### Screening crystals that contain hafnium for a target maximum zone-centre phonon frequency without LO shift

Goal: one of 11 crystals that contain hafnium with a maximum zone-centre phonon frequency without LO shift of 240.44 cm⁻¹, within 20.00 cm⁻¹. Candidates are calculated singly with PBEsol in VASP.

Earlier calculations provide the bulk modulus for all candidates, as follows.

```json
[
  {"candidate": "HfAlAu", "structure": "half-Heusler", "bulk modulus (GPa)": 136},
  {"candidate": "HfSi", "structure": "Cmcm", "bulk modulus (GPa)": 163},
  {"candidate": "HfZn3", "structure": "Cu3Au type", "bulk modulus (GPa)": 116},
  {"candidate": "HfWC", "structure": "P3m1", "bulk modulus (GPa)": 251},
  {"candidate": "HfSe2", "structure": "P2_1/c", "bulk modulus (GPa)": 58},
  {"candidate": "SrHf2PbO6", "structure": "P4/mmm", "bulk modulus (GPa)": 178},
  {"candidate": "HfZn", "structure": "CsCl type", "bulk modulus (GPa)": 128},
  {"candidate": "HfGeO4", "structure": "C2/m", "bulk modulus (GPa)": 155},
  {"candidate": "HfZn2", "structure": "cubic Laves", "bulk modulus (GPa)": 125},
  {"candidate": "HfNiGe", "structure": "half-Heusler", "bulk modulus (GPa)": 159},
  {"candidate": "HfTiSn2O8", "structure": "P-1", "bulk modulus (GPa)": 208}
]
```

In earlier results for crystals that contain hafnium, the maximum zone-centre phonon frequency without LO shift was mostly higher when the bulk modulus was higher. This guides the search.

1. First I calculate HfGeO4 and get 913.04 cm⁻¹.
2. The result is above the target. Next is HfSe2, with a lower bulk modulus of 58 GPa, which gives 243.10 cm⁻¹.

The result lies within the tolerance, so this crystal is the one sought.